Goal: a minimum direct gap of 0.619 eV (tolerance 0.006 eV) for In2S3 (R-3c), by adjusting the strain along [0001] under uniaxial stress. Method: WC in GPAW 26.7.0. Structural relaxation was done separately, with HSE06, before these runs. Only the settings -0.75, 0, +0.75 and +1.5 % are open to me for calculations.

The first run, at 0 %, gave 0.605 eV. The value is below the target. To find the direction, I tried -0.75 %, which gave 0.635 eV. I found no setting that gives 0.619 eV within the tolerance. The settings -0.75 % and 0 % are adjacent, and their results lie on either side of the target without reaching it. Of the two, 0 % comes closest with 0.605 eV. Interpolating linearly, the target would be reached at about -0.35 %.